This exercise finds the pressure giving BP (wurtzite) a mean nearest-neighbour distance of 1.9736 Å, within 0.0010 Å. All runs are GFN1-xTB calculations in tblite. The calculations can be set up for the following settings and no others: 0, 1.5, 3 and 6 GPa.

A first run at 3 GPa returns 1.9674 Å. So far the result is too low. We know that pressure usually brings the atoms closer together. This points to 0 GPa as the next setting, which gives 1.9789 Å. A straight line through the last two runs reaches the target at about 1.4 GPa. The nearest available setting is 1.5 GPa, which gives 1.9731 Å. The value is close enough to the target, so the search ends after three runs.

The table gives each of these runs in the order in which they were carried out.

| pressure (GPa) | mean nearest-neighbour distance (Å) |
|---|---|
| 3 | 1.9674 |
| 0 | 1.9789 |
| 1.5 | 1.9731 |